This search covers 10 crystals that contain germanium. The target is a volume per atom of 26.4 Å³, within 0.6 Å³, calculated with PBE in VASP for one candidate at a time.

The following table lists the mean atomic mass of each candidate, which is already known.

| candidate | structure | mean atomic mass (u) |
|---|---|---|
| Sc2GeSe | Pmmm | 60 |
| Ge3Se5 | Im-3m | 77 |
| Y2Ge | P6/mmm | 83 |
| GeSnP6 | Pm-3m | 47 |
| Ge3SnSe4 | Pmmm | 82 |
| GeBi3 | P6_3/mmc | 175 |
| Cr2GeN2 | R-3m | 41 |
| TiGe4 | Pm-3m | 68 |
| Ge5Sn | P-62m | 80 |
| Ge2TeO4 | P-4m2 | 48 |

For crystals that contain germanium, previous results indicate that the volume per atom is mostly larger where the mean atomic mass is higher. Candidates are chosen accordingly.

The first candidate is Ge3SnSe4, whose volume per atom comes out as 23.9 Å³.

This is too low, so a crystal with a higher mean atomic mass is taken next: Y2Ge, whose mean atomic mass is 83 u. It gives 24.3 Å³.

The result falls short of the target, so the search turns to a higher mean atomic mass. With GeBi3, whose mean atomic mass is 175 u, the value is 29.1 Å³.

The search ends here without a match. On the results so far and the rule guiding the search, the sought crystal should have a mean atomic mass between 83 u and 175 u, but none of the untried candidates falls in that range. The nearest result was that of Y2Ge, at 24.3 Å³.